At which biaxial strain in the (0001) plane does the mean nearest-neighbour distance of CdGeN2 (P3m1) come to 1.970 Å, to within 0.001 Å? Calculations with PBE in GPAW are used to answer this. Calculations are available only at the following settings: 0, +1, +2 and +3 %.

At 0 %, the initial calculation yields 1.950 Å. So far the result is too low. It is known that stretching a crystal usually moves its atoms apart. The search therefore moves to +1 %, which yields 1.956 Å.

A linear estimate based on the last two results places the target near +3.3 %. The closest setting that can be used is +3 %, and it yields 1.970 Å. This is close enough to the target of 1.970 Å to satisfy the tolerance. The search therefore ends, having required three runs.